rev-vdW-DF2 calculations in VASP 6.6.1, one candidate at a time, are used to find which of 12 crystals of two elements reaches a minimum direct gap of 2.379 eV within 0.100 eV. The mean atomic mass, already known, is listed for each candidate:

```
candidate  structure  mean atomic mass (u)
ClF3          Cmc2_1                    23
Ge2O3           Cmcm                    39
AlSe             R3m                    53
ZrO2            I4/m                    41
InBr3            R-3                    89
HCl             I4mm                    18
HgCl2           R-3m                    90
As2Se3          C2/m                    77
BS             P-3m1                    21
As2S3           Pnma                    49
AuCl3         P2_1/c                    76
BN             P-6m2                    12
```

Earlier results show that crystals of two elements with a higher mean atomic mass mostly have a smaller minimum direct gap. The selection follows this trend.

1. For As2Se3, the first candidate, the minimum direct gap is 0.560 eV.
2. Too low. A lower mean atomic mass is needed, so Ge2O3 (mean atomic mass 39 u) is calculated, giving 2.416 eV.

This crystal meets the target of 2.379 eV, ending the search after two runs.